Among 15 crystals that contain titanium, we want one whose formation energy is -0.8919 eV/atom, within 0.1000 eV/atom. The formation energy is calculated for each candidate in turn, with PBEsol in VASP 6.6.1.

For each candidate, the mean nearest-neighbour distance from earlier calculations is listed below.

<table>
<tr><th>candidate</th><th>structure</th><th>mean nearest-neighbour distance (Å)</th></tr>
<tr><td>TiGaSb</td><td>Fdd2</td><td>2.7319</td></tr>
<tr><td>Sr2TiMoTe6</td><td>P-3m1</td><td>2.9049</td></tr>
<tr><td>TiMoC2</td><td>P-3m1</td><td>2.1886</td></tr>
<tr><td>ScTiBi2O6</td><td>R3</td><td>2.0786</td></tr>
<tr><td>Ti3CN</td><td>R-3</td><td>2.0766</td></tr>
<tr><td>Ti2Ni3PdSi2</td><td>Pmm2</td><td>2.5031</td></tr>
<tr><td>TiPt2</td><td>Cmmm</td><td>2.7172</td></tr>
<tr><td>TiNbIr4</td><td>F-43m</td><td>2.6942</td></tr>
<tr><td>TiNbPC</td><td>R3m</td><td>2.2628</td></tr>
<tr><td>Ti2GePbO6</td><td>P4mm</td><td>1.9405</td></tr>
<tr><td>TiCuSn</td><td>P6_3mc</td><td>2.6266</td></tr>
<tr><td>ZrHfTiSiO8</td><td>Imm2</td><td>1.8772</td></tr>
<tr><td>Hf3TiC3N</td><td>R3m</td><td>2.2340</td></tr>
<tr><td>TiCo6Si5Ge</td><td>P-6m2</td><td>2.3458</td></tr>
<tr><td>Y2Ti2O7</td><td>C2/m</td><td>1.9002</td></tr>
</table>

Among crystals that contain titanium, those with a larger mean nearest-neighbour distance mostly have a higher formation energy as well, judging by earlier results. That shapes which candidate we try. We start with Hf3TiC3N. Its formation energy is -1.2472 eV/atom. Since the value is too low, we try TiNbPC, which has a larger mean nearest-neighbour distance of 2.2628 Å. Result: -0.8911 eV/atom. This is the crystal we were looking for, so the search stops after two runs.